**Searching among crystals of space group P4/mmm for a target elastic constant C11**

Goal: find which of 9 crystals of space group P4/mmm has an elastic constant C11 of 259.9 GPa, within 10.0 GPa. We calculate the elastic constant C11 one candidate at a time with PET-OMAD-S in UPET.

Earlier calculations give the volume per atom for all candidates, collected in this table.

| candidate | volume per atom (Å³) |
|---|---|
| Nb4CN3 | 10.63 |
| Sc5GaAs6 | 19.86 |
| Li2MgBi | 20.50 |
| GaPt6Sb | 15.52 |
| NiCu2Hg | 13.09 |
| Be2PtRu | 10.80 |
| YMo4N5 | 17.68 |
| KN3 | 17.00 |
| Sr2ScNbO6 | 13.14 |

Among crystals of space group P4/mmm, a larger volume per atom mostly goes with a lower elastic constant C11 in earlier results. We use that to guide the choice.

YMo4N5 goes first and gives 132.2 GPa. That falls short. Trying a smaller volume per atom with GaPt6Sb (15.52 Å³) gives 266.0 GPa. This one fits 259.9 GPa within the tolerance, so the search ends here after two runs.